At which pressure does the maximum zone-centre phonon frequency without LO shift of BP (zinc blende) come to 824.70 cm⁻¹, within 4.00 cm⁻¹? This is answered with calculations in Quantum ESPRESSO 7.5, using PBE. The available settings are limited to 0, 5, 10 and 20 GPa.

At 0 GPa, the first run gives 799.72 cm⁻¹. The first run was made at a setting at one end of the range, and its value was too low, so only settings on one side remain. The next run therefore uses 5 GPa, which gives 823.43 cm⁻¹. This meets the target. At 5 GPa, the value is 823.43 cm⁻¹.